### Finding a crystal with the required band gap among crystals of space group C2/m

Find which of 11 crystals of space group C2/m has a band gap within 0.100 eV of 3.631 eV. Each candidate is calculated in turn, using PBE in Quantum ESPRESSO 7.5. The crystal structures had previously been relaxed with PBEsol.

Each candidate's mean atomic mass is already available and is listed here.

```
candidate  mean atomic mass (u)
Ni3Se4                     70.3
Zr6B5C                     51.1
Sc2O3                      27.6
Bi4PIO4                   105.8
In2Cu                      97.7
Al2Cu                      39.2
Li5TaO5                    26.9
LiNbO3                     29.6
Sc2InN3                    41.1
Pb2SeS                    131.4
Rh3Te4                    117.0
```

Earlier results suggest that, for crystals of space group C2/m, a higher mean atomic mass usually comes with a smaller band gap, so we choose accordingly. The calculation for Bi4PIO4, taken first, gives 0.323 eV. Too low. We therefore take Sc2O3, whose mean atomic mass is lower (27.6 u), and obtain 3.575 eV. That is close enough to the target, so this crystal is the answer.